Finding the biaxial strain in the (010) plane that gives WMo3Se8 (Pmm2) a target mean nearest-neighbour distance

We search for the biaxial strain in the (010) plane that brings the mean nearest-neighbour distance of WMo3Se8 (Pmm2) to 2.5610 Å within 0.0010 Å, using optB88-vdW in CP2K. Runs are available at -1.5, -0.75, 0, +0.75 and +1.5 % and at no other setting.

Our first run uses −0.75 % and returns 2.5538 Å. With the value too low, the study turns to the side that the physics favours, because stretching a crystal usually moves its atoms apart. It runs +0.75 % and obtains 2.5640 Å. A straight line through the last two runs reaches the target at about +0.31 %. The nearest available setting, 0 %, gives 2.5588 Å. No available setting meets the tolerance. The neighbouring settings 0 % and +0.75 % bracket the target of 2.5610 Å, yet both miss it. Of the two, 0 % comes closest at 2.5588 Å. Linear interpolation places the target at about +0.32 %.